## Finding the share of As replaced by P at which AlGa4SbAs4 (Cm) has the desired formation energy

For AlGa4SbAs4 (Cm), the share of As replaced by P is sought at which the formation energy equals -0.3042 eV/atom to within 0.0030 eV/atom. The calculations use PBEsol in VASP 6.6.1. The available settings are limited to 0, 25, 50, 75 and 100 %, and no runs can be made at other values.

The first run, at 0 %, gives -0.2763 eV/atom. Since the first run was made at an extreme setting and returned a value that was too high, the search can continue in one direction only. The next run used 25 % and gave -0.2930 eV/atom. A straight line through the last two runs reaches the target at about 42 %. The nearest setting available is 50 %, which gives -0.3051 eV/atom. This agrees with the target of -0.3042 eV/atom within the tolerance. The search stops.